We search for the biaxial strain in the (0001) plane that brings the mean nearest-neighbour distance of Sn4Se3S5 (P3m1) to 2.6022 Å. The tolerance is 0.0020 Å. All runs use PBE+D3(BJ) in GPAW. The settings available for runs are -4.5, -3, -1.5 and 0 %, and no others.

First run: at 0 %, the value is 2.6309 Å. The current value is too high. The next setting follows from physics, because stretching a crystal usually moves its atoms apart. We choose −3 %. It yields 2.6011 Å.

The tolerance is met, so the search ends. It took two runs in total. Interpolated, the point where the value equals 2.6022 Å lies near −2.89 %.